Target: a volume per atom of 30.97 Å³ for ZnAg2SnTe4 (I-42m), within 0.01 Å³. The strain along [001] under uniaxial stress is varied. Runs use PBEsol in VASP 6.6.1. Runs are available only at -4.5, -3, -1.5 and 0 %.

At −1.5 %, the first run gives 31.13 Å³. So far the value is too high. The search moves to −3 % because stretching a crystal usually gives it more volume. Result: 31.05 Å³. A straight line through the two latest runs meets the target at about −4.5 %. At −4.5 %, the nearest setting, the run gives 30.97 Å³. This is within the tolerance. The search ends.